The volume per atom of Ge3Pb (P-4m2) depends on the biaxial strain in the (110) plane, and the task is to find the setting at which it equals 28.26 Å³ within 0.03 Å³. All calculations use PET-OMat-S in UPET 0.3.1. Runs can be carried out only at -1, -0.5, 0, +0.5 and +1 %, so the answer has to be found among these settings.

Starting at 0 %, the calculation returns 28.55 Å³. Stretching a crystal usually gives it more volume, as is known from physics. With the current value too high, this fixes the side on which the next setting lies, and -1 % was therefore run. Its result was 28.25 Å³. With this result the target of 28.26 Å³ is met within the tolerance, and the search ends.